Searching crystals of space group C2/m for a chosen minimum optical phonon frequency

Here are 14 crystals of space group C2/m. We want one whose minimum optical phonon frequency comes to 93 cm⁻¹, within 3 cm⁻¹. Candidates are calculated one after another with PET-MAD-S 1.6+D3(BJ) in UPET.

The volume per atom of every candidate is known from previous calculations. Here they are.

```
candidate	volume per atom (Å³)
PtSnSe2S2	22.936
Sb4Te5Se	31.946
Al4RuOs	13.609
MgZnCl4	21.543
Bi6Te3Se4S2	30.111
InSe	26.880
Li2InBiS4	19.613
Bi2Sb2Te5Se	32.959
Sc4GaN5	10.813
SrC2	19.119
GeSeS	21.226
Bi4Sb2Te9	34.354
TiSn2S6	21.788
SnSeS	24.630
```

Among crystals of space group C2/m, a larger volume per atom usually goes with a lower minimum optical phonon frequency. The search uses this as a guide. The first candidate is Bi4Sb2Te9. Its minimum optical phonon frequency comes out at 34 cm⁻¹. The result falls short. We turn to a crystal with a smaller volume per atom: TiSn2S6, at 21.788 Å³. Its result is 15 cm⁻¹. The guide misleads here. The result for TiSn2S6 moved away from the target, showing that the volume per atom is not everything. We keep going. Since the result is below the target, a crystal with a smaller volume per atom comes next. Sc4GaN5, at 10.813 Å³, gives 118 cm⁻¹. By a linear estimate, the target sits at a volume per atom of about 13.477 Å³. The best match left is Al4RuOs, whose volume per atom is 13.609 Å³. The calculation gives 130 cm⁻¹. The result for Al4RuOs moved away from the target, against the rule of thumb. So the volume per atom is not all that counts. The search goes on. Since the value is too high, MgZnCl4 is calculated next, its volume per atom (21.543 Å³) being larger. The result is 93 cm⁻¹. It lies within the tolerance, so this is the crystal that was sought. The search took five runs.